### Tuning the lattice parameter b of Ta3Nb3AsP5 (Cm) by share of Nb replaced by V

To determine the share of Nb replaced by V that gives Ta3Nb3AsP5 (Cm) a lattice parameter b of 3.320 Å (within 0.005 Å), I performed calculations with PBEsol in VASP 6.6.1. The available data are limited to the settings 0, 33.3, 66.7 and 100 %.

I started the search at 0 %, where the value comes out as 3.339 Å.

I began at one end of the range of settings, and the result there was too high. All remaining candidates lie on the opposite side, so the second run uses 66.7 %. It gives 3.269 Å.

The straight line through the previous two results meets the target near 18 %. I chose 33.3 % as the closest setting and obtained 3.318 Å.

This meets the target of 3.320 Å within the tolerance, which concludes the search.

I summarise the runs of this section in the table below, keeping the order in which they were done.

```
share replaced (%),b (Å)
0,3.339
66.7,3.269
33.3,3.318
```